### Tuning the band gap of CsPbBr2Cl (P4/mmm) by biaxial strain in the (110) plane

Calculations with PBEsol in FLEUR are used to find at which biaxial strain in the (110) plane the band gap of CsPbBr2Cl (P4/mmm) equals 1.28 eV, within 0.01 eV. The geometries come from an earlier relaxation with LDA. Calculations are available only at -2, -1, 0, +1 and +2 %.

The calculation at 0 %, the first in the series, gives 1.25 eV.

Too low so far. A second run at −2 % is needed to see which way to go, and it gives 1.03 eV.

The last step led away from the target, so +2 %, on the opposite side, comes next. It gives 1.31 eV.

Since the target falls between the values at 0 % and +2 %, a run is made at +1 %, which lies in between. It gives 1.28 eV.

That is close enough to the target of 1.28 eV, and the search stops here.